## Finding the strain along [001] under uniaxial stress that gives BaSrTi2O6 (P4/mmm) a chosen density

For BaSrTi2O6 (P4/mmm) I look for the strain along [001] under uniaxial stress at which the density comes to 5.442 g/cm³, within 0.004 g/cm³, using PBE calculations in VASP. Keep in mind that the only settings I am able to compute are -1.5, -0.75, 0, +0.75 and +1.5 %.

Starting at 0 %, I find 5.481 g/cm³.

So far the result is too high, and I know that stretching a crystal usually lowers its density. That points me to +1.5 %. It gives 5.440 g/cm³.

That is within the tolerance, so I stop here.